### GaInSb2 (P3m1): setting the strain normal to the plane through the choice of biaxial strain in the (0001) plane

The aim was a strain normal to the plane of −0.770 % for GaInSb2 (P3m1), to within 0.200 %, by adjusting the biaxial strain in the (0001) plane. The calculations used SevenNet-0 in SevenNet 0.13.0. No settings other than -2, -1, +1 and +2 % can be used for the runs.

At +2 %, the calculation gives −1.725 %.

Because a crystal that is stretched in a plane usually gets thinner across it, and the current value is too low, the appropriate next step is +1 %. The run there gives −0.858 %.

The search ends here, with −0.858 % at +1 %, after two runs.